# Finding the biaxial strain in the (0001) plane that gives Cs2ZrZn3F12 (R-3m) a chosen mean nearest-neighbour distance

The question is at which biaxial strain in the (0001) plane the mean nearest-neighbour distance of Cs2ZrZn3F12 (R-3m) reaches 2.1594 Å. A tolerance of 0.0020 Å is allowed. Calculations with PBE in ABINIT answer it. The available settings are 0, +1.2, +2.4 and +3.6 %. No others can be used.

At +1.2 %, the first run yields 2.1473 Å.

The value so far is too low. We know that stretching a crystal usually moves its atoms apart. The next setting is therefore +2.4 %. It gives 2.1605 Å.

The result is close enough to 2.1594 Å. No further run is needed.